Target: a band gap of 1.49 eV, within 0.06 eV. Candidates: 10 crystals of space group R3m that contain phosphorus. Method: r2SCAN in VASP 6.6.1, one candidate at a time. Before these calculations, all structures had been relaxed with LDA.

Each candidate's mean atomic mass is already known. It is listed below.

| candidate | mean atomic mass (u) |
|---|---|
| Al2Ga3As2P3 | 51 |
| Ga5AsP4 | 55 |
| Ga5SbAs2P2 | 68 |
| Pb3AsPO8 | 66 |
| In5SbAs2P2 | 91 |
| AlInAsP | 62 |
| Ga2In2As3P | 78 |
| AlSbAsP | 64 |
| YAlAsP | 55 |
| AlGa4As3P2 | 59 |

Earlier results for crystals of space group R3m that contain phosphorus show that those with a higher mean atomic mass mostly have a smaller band gap. This guides the choice.

The search begins with AlInAsP, which gives 1.27 eV. The result is below the target. Next is AlGa4As3P2, whose mean atomic mass is lower, at 59 u. It gives 1.48 eV. This crystal meets the target of 1.49 eV. The search ends here.